## Picking one of the crystals of space group Pnnm by its formation energy

The task is to find, among 10 crystals of space group Pnnm, a crystal whose formation energy is -1.596 eV/atom within 0.080 eV/atom. The calculations use MACE-MPA-0+D3(BJ) in MACE. They are done one candidate at a time.

The mean atomic mass is available for all candidates:

```
candidate  mean atomic mass (u)
CaLi4B2O6                 14.27
P2TeO8                    28.87
La4N2O3                   70.18
AlInCu2O4                 41.61
AlGaCu2O4                 35.97
AlHO2                     15.00
CaCl2                     36.99
La4Te3N2                 107.38
InSe                      96.90
InS                       73.44
```

The trend holds within crystals of space group Pnnm. Earlier results link a higher mean atomic mass to a higher formation energy in most cases. So the mean atomic mass guides the choice.

We calculate AlHO2 first. Its formation energy is -2.514 eV/atom.

Below the target, so we move to a higher mean atomic mass. AlInCu2O4 (41.61 u) yields -1.693 eV/atom.

We are below the target. We pick a crystal with a higher mean atomic mass. That is La4N2O3, with 70.18 u, and it gives -2.620 eV/atom.

This goes against the rule of thumb: La4N2O3 lies further from the target. The mean atomic mass alone does not decide the outcome. We go on. We are below the target. We pick a crystal with a higher mean atomic mass. That is La4Te3N2, with 107.38 u, and it gives -1.624 eV/atom.

The target was -1.596 eV/atom. This crystal meets it, so the search stops here.